This entry searches 10 films with (10-10) faces that contain arsenic for an electron affinity of 3.83 eV within 0.02 eV. Each candidate is calculated in turn with r2SCAN in the unnamed code. The following values of mean nearest-neighbour distance come from earlier calculations on the candidates.

```
candidate               crystal structure                    film  mean nearest-neighbour distance (Å)
Al3In3Sb2AsP3(10-10)                 P31m                  18.9 Å                                2.499
Al2Ga2In2Sb3As3(10-10)                  –  7 Å, Sb at the surface                                2.531
AlGaInAs3(10-10)                   P6_3mc                   7.1 Å                                2.457
Al3In3SbAs3P2(10-10)                 P31m                  18.6 Å                                2.469
In6SbAs3P2(10-10)                    P31m                  19.3 Å                                2.596
GaAs(10-10)                      wurtzite                  14.0 Å                                2.423
InAs(10-10)                      wurtzite                  11.2 Å                                2.610
AlAs(10-10)                      wurtzite                  10.4 Å                                2.414
In6SbAs2P3(10-10)                    P31m                   6.5 Å                                2.570
Zn6As3BrCl2(10-10)                   P31m                  18.5 Å                                2.367
```

The candidates are films with (10-10) faces that contain arsenic. Earlier results for films with (10-10) faces that contain arsenic indicate that a larger mean nearest-neighbour distance mostly comes with a larger electron affinity, and this guides which candidate is tried. The first candidate is In6SbAs3P2(10-10), with an electron affinity of 4.21 eV. Above target, so a smaller mean nearest-neighbour distance is needed. AlGaInAs3(10-10), at 2.457 Å, gives 3.87 eV. A straight line through the last two results puts the target at a mean nearest-neighbour distance of about 2.441 Å. GaAs(10-10) comes nearest among those left (2.423 Å) and gives 3.84 eV. This crystal is the one sought, and the search ends after three runs.